The aim was to find the biaxial strain in the (0001) plane for which the density of Ta3Nb2VN6 (P3) equals 10.90 g/cm³ to within 0.03 g/cm³. To this end, PBE calculations were run with the unnamed code. No runs can be carried out except at -1.2, 0, +1.2 and +2.4 %.

The starting point was 0 %, for which 10.68 g/cm³ was found.

So far the result is too low. It is known that stretching a crystal usually lowers its density. Accordingly, -1.2 % is chosen as the next setting, and 10.88 g/cm³ is obtained. This lies within the tolerance, and the search is ended.